**Finding a suitable change in volume per atom among lanthanum-doped crystals**

Which of 9 lanthanum-doped crystals has a change in volume per atom of 3.128 %, to within 0.200 %? We calculate the change in volume per atom for one candidate at a time, using PBEsol in VASP 6.6.1. From earlier calculations we already know the distance to the site's neighbours of each candidate:

```
candidate,crystal structure,defect,mean distance to neighbours (Å)
HfSiC2,R3m,"La-doped, cell of 28 atoms",2.366
BaMg2,P6_3/mmc,"La-doped, cell of 36 atoms",3.774
MgZn2O3,I-4m2,"La-doped, cell of 30 atoms",2.263
BaSr3F8,Pm-3m,"La-doped, cell of 24 atoms",2.478
HfWO4,P4/mmm,"La-doped, cell of 24 atoms",2.379
CaMg2,P6_3/mmc,"La-doped, cell of 36 atoms",3.641
YNi,Pnma,"La-doped, cell of 32 atoms",2.895
Zr3HfO8,Amm2,"La-doped, cell of 24 atoms",2.392
MgHfTiO5,C2/m,"La-doped, cell of 48 atoms",2.346
```

Earlier results for lanthanum-doped crystals show that those with a larger distance to the site's neighbours mostly have a smaller change in volume per atom. We use this to guide our choice.

We begin with La-doped BaMg2, which gives a change in volume per atom of -1.496 %.

We are below the target, so we go to La-doped BaSr3F8, whose distance to the site's neighbours is smaller at 2.478 Å. This gives 0.711 %.

That falls short of the target, so we choose a candidate with a smaller distance to the site's neighbours, namely La-doped MgZn2O3 at 2.263 Å. The calculation gives 4.934 %.

A linear estimate from the last two results suggests a distance to the site's neighbours of about 2.355 Å. Among those left, La-doped MgHfTiO5 is nearest at 2.346 Å. Its result is 1.935 %.

It is worth pausing to see why we stop here. The guiding rule, together with what we have calculated, tells us that distance to the site's neighbours ought to lie between 2.263 Å and 2.346 Å. When we check the remaining candidates, none of them does. The best result we obtained was for La-doped MgHfTiO5, at 1.935 %, after four runs in all.